## Finding the share of S replaced by Te that gives Li2S (antifluorite) a chosen Poisson's ratio

The aim is to find the share of S replaced by Te that gives Li2S (antifluorite) a Poisson's ratio of 0.188, to within 0.002. Runs with PBEsol in VASP settle the question. Runs are available only at the following settings: 0, 25, 75 and 100 %.

The first run, at 100 %, gives 0.222. Since the first value, taken at one end of the available settings, was too high, the remaining candidates all lie on a single side. Next comes 25 %, and it gives 0.197. The last step went the right way but not far enough, so the next run goes further, to 0 %. It gives 0.188. That is within the tolerance of the target, so the search ends after three runs in total.